# Screening crystals of space group I4/mmm by maximum zone-centre phonon frequency without LO shift

Using PET-MAD-S 1.6 in UPET 0.3.1, we calculate the maximum zone-centre phonon frequency without LO shift of 14 crystals of space group I4/mmm one after another until one reaches 551.69 cm⁻¹ within 20.00 cm⁻¹. Earlier calculations provide the mean nearest-neighbour distance for every candidate, as the following table shows.

| candidate | mean nearest-neighbour distance (Å) |
|---|---|
| Hf4TaN5 | 2.23 |
| LiHfGe | 2.70 |
| TaAl3 | 2.71 |
| ThGeSe | 2.99 |
| LuNi2Si2 | 2.41 |
| Zr2Ta3C5 | 2.23 |
| Na4LiBr5 | 2.87 |
| TiGa3 | 2.67 |
| ThGeTe | 3.11 |
| WGe2 | 2.67 |
| K2MgI4 | 3.07 |
| Li4AgCl5 | 2.53 |
| K2Na3Br5 | 2.98 |
| ThGeS | 2.89 |

Earlier results for crystals of space group I4/mmm show that those with a larger mean nearest-neighbour distance mostly have a lower maximum zone-centre phonon frequency without LO shift, and this trend guides the choice among the candidates.

For Li4AgCl5, the first candidate, we obtain a maximum zone-centre phonon frequency without LO shift of 354.33 cm⁻¹. Being below the target, this points to a crystal with a smaller mean nearest-neighbour distance, and Hf4TaN5, at 2.23 Å, yields 563.63 cm⁻¹. The result identifies this crystal as the one sought.